# Screening films that contain cadmium for a set value of ionisation energy

The search concerns 9 films that contain cadmium. The aim is to find one with an ionisation energy of 5.947 eV ± 0.070 eV, calculating the candidates one at a time with PBEsol in the unnamed code.

Earlier calculations provide the following mean nearest-neighbour distance for the candidates.

| candidate | crystal structure | film | mean nearest-neighbour distance (Å) |
|---|---|---|---|
| CdSbS2Br(010) | C2/m | 3.9 Å | 2.5139 |
| MgCdTe2(11-20) | P3m1 | 11.4 Å | 2.7577 |
| BeCdHgSe3(11-20) | P3m1 | 4.1 Å | 2.3615 |
| Cs4CdAsP(11-20) | R3m | 6.2 Å | 3.0211 |
| Cd2Ge2BiAs3(110) | – | 8 Å, Bi at the surface | 2.5030 |
| ZnCd2Hg3Te3S3(010) | Cm | 19.5 Å | 2.5092 |
| Mg2Zn2CdS5(11-20) | R3m | 3.9 Å | 2.3047 |
| Mg2ZnCd2S5(100) | Imm2 | 6.0 Å | 2.3879 |
| MgZnCd2S4(11-20) | P3m1 | 8.0 Å | 2.3757 |

In earlier results for films that contain cadmium, the mean nearest-neighbour distance and the ionisation energy mostly move in opposite directions: a larger mean nearest-neighbour distance comes with a lower ionisation energy. The search uses this.

The search starts with Cs4CdAsP(11-20), which gives 1.767 eV. A value below the target calls for a smaller mean nearest-neighbour distance. The choice is MgZnCd2S4(11-20), whose mean nearest-neighbour distance is 2.3757 Å, and its result is 6.152 eV. A linear estimate places the target at a mean nearest-neighbour distance of about 2.4059 Å. Among those not yet calculated, Mg2ZnCd2S5(100) comes closest with 2.3879 Å. It yields 5.880 eV. This crystal is the one sought, and the search ends.